## Finding the share of Au replaced by Na that gives Au (bcc) a chosen density

For Au (bcc), the question is which share of Au replaced by Na brings the density to 18.51 g/cm³ within 0.90 g/cm³. Calculations with r2SCAN in GPAW 26.7.0 were used to find out. Only a fixed set of settings was available for the calculations, namely 0, 25, 50, 75 and 100 %, so the answer has to be one of these.

I started at 25 %, which gives 13.80 g/cm³. As the value is too low and the right direction is not yet known, the next run was at 75 %. It gives 4.62 g/cm³. Going the other way, to 0 %, gives 18.26 g/cm³. This is within the tolerance, so the search ended here.